Goal of this search: a volume per atom of 23.093 Å³ for GaAs (zinc blende), with a tolerance of 0.009 Å³. The setting varied is strain along [110] under uniaxial stress. Calculations use WC in SIESTA. For this search, the available settings are -1.5, -1, -0.5 and 0 %. Values in between cannot be calculated.

The first run, at 0 %, gives 23.219 Å³. Here the result is too high. It is known that stretching a crystal usually gives it more volume. Following this, we try -0.5 %. It yields 23.158 Å³. Next comes a linear estimate. The last two runs point to about -1.03 %. At -1 %, the closest setting, the result is 23.095 Å³. That is close enough to 23.093 Å³. The search stops after three runs.